Among 11 crystals that contain tellurium, one with an effective electron mass of 0.14 mₑ (tolerance 0.02 mₑ) is sought. The effective electron mass is calculated candidate by candidate using GLLB-SC in GPAW 26.7.0. All structures used here had previously been relaxed with PBEsol. Previously calculated values of the band gap are as follows for each candidate.

```
candidate     structure  band gap (eV)
Ba3Te2Se           P3m1           3.42
Ba3Te2Se          P-6m2           3.54
Mg2Cd4Te3Se3       P3m1           1.38
GaAgTe2           I-42d           0.82
Zn3Cd3Te5S           Cm           1.35
Be4TeSe3          P-43m           3.33
Zn4TeSe2S         P-42m           2.03
Zn2HgTe3           P3m1           0.75
Al2CdTe4            I-4           2.86
ZnCd2HgTe4        P-4m2           0.89
SiTe2             I-42d           1.56
```

For crystals that contain tellurium, previous results suggest that the effective electron mass is mostly larger when the band gap is larger, and the candidates are chosen with this in mind.

The search starts with ZnCd2HgTe4, which gives 0.06 mₑ.

The value is below the target. The next candidate has a larger band gap: Zn3Cd3Te5S, at 1.35 eV, which gives 0.11 mₑ.

On a linear estimate, the target corresponds to a band gap near 1.63 eV. Among the remaining crystals SiTe2 is closest, at 1.56 eV, and its result is 0.39 mₑ.

A linear estimate from the last two results points to a band gap of roughly 1.37 eV. The closest remaining candidate is Mg2Cd4Te3Se3, at 1.38 eV, which gives 0.14 mₑ.

This crystal is therefore the one that was looked for, and no further candidates need checking.